This page tracks a search through 13 crystals with the wurtzite structure for a band gap of 1.632 eV within 0.200 eV, with each candidate calculated separately in VASP at the HSE06+D3(BJ) level. These calculations start from structures that had already been relaxed with PBE.

Below, each candidate is shown with its mean atomic mass, known beforehand.

\begin{tabular}{lr}
\hline
candidate & mean atomic mass (u) \\
\hline
LiCl & 21 \\
CuI & 95 \\
BAs & 43 \\
AgI & 117 \\
AlN & 20 \\
CdSe & 96 \\
LiI & 67 \\
GaP & 50 \\
AuI & 162 \\
CuCl & 49 \\
GaAs & 72 \\
GaN & 42 \\
ZnSe & 72 \\
\hline
\end{tabular}

Since earlier results for crystals with the wurtzite structure show that those with a higher mean atomic mass mostly have a smaller band gap, we let the mean atomic mass guide which candidate comes next.

The first candidate is AlN, and its band gap comes out as 5.409 eV. That is too high, so a crystal with a higher mean atomic mass is next: CdSe, whose mean atomic mass is 96 u. It gives 1.511 eV. This is the crystal we were looking for, so the search ends here, after two runs.